For InN (rock salt), we look for the biaxial strain in the (001) plane at which the density equals 8.724 g/cm³ to within 0.010 g/cm³. Each run uses LDA in VASP. The setting can take the values -2.25, -1.5, -0.75 and 0 %, and runs at intermediate settings are not possible.

At -1.5 %, the first result is 8.865 g/cm³. The value so far is too high. Since stretching a crystal usually lowers its density, the next run moves to 0 %. It gives 8.720 g/cm³. With 8.720 g/cm³ at 0 %, the target of 8.724 g/cm³ is met after two runs. By interpolation, the setting for exactly 8.724 g/cm³ lies near -0.041 %.